**Searching crystals of space group Pmm2 for a given maximum zone-centre phonon frequency without LO shift**

Which of 13 crystals of space group Pmm2 has a maximum zone-centre phonon frequency without LO shift of 350.56 cm⁻¹, within 20.00 cm⁻¹? The maximum zone-centre phonon frequency without LO shift is calculated for one candidate at a time, with LDA in CP2K. The table lists the mean nearest-neighbour distance of each candidate, taken from earlier calculations.

```
candidate      mean nearest-neighbour distance (Å)
HgPbSeS                                      2.628
BAsC2                                        1.736
AlGaIn2Bi2As2                                2.586
Ga4AsP3                                      2.350
AlInSbAs                                     2.562
Pb2SeS                                       2.929
In2BrClO2                                    2.282
Cu3Ag3Sn2                                    2.708
B4SbAsP2                                     2.010
ZnSn3O4                                      2.088
GaInSbAs                                     2.563
Ga4SbAs2P                                    2.412
SnPbSeS                                      2.825
```

For crystals of space group Pmm2, earlier results suggest that the mean nearest-neighbour distance and the maximum zone-centre phonon frequency without LO shift tend to move in opposite directions. Candidates with a larger mean nearest-neighbour distance are therefore expected to have a lower maximum zone-centre phonon frequency without LO shift.

We start with Pb2SeS, which gives 96.12 cm⁻¹.

To bring the value up, the search moves to a smaller mean nearest-neighbour distance. With 2.628 Å, HgPbSeS is chosen, and it gives 226.71 cm⁻¹.

A linear estimate from the last two results places the target near a mean nearest-neighbour distance of 2.343 Å. The closest remaining candidate is Ga4AsP3 (2.350 Å), which yields 383.61 cm⁻¹.

A linear estimate based on the last two results points to a mean nearest-neighbour distance of about 2.409 Å, and Ga4SbAs2P, the nearest remaining candidate at 2.412 Å, yields 359.81 cm⁻¹.

This is the crystal that was sought, and no further candidates need to be checked.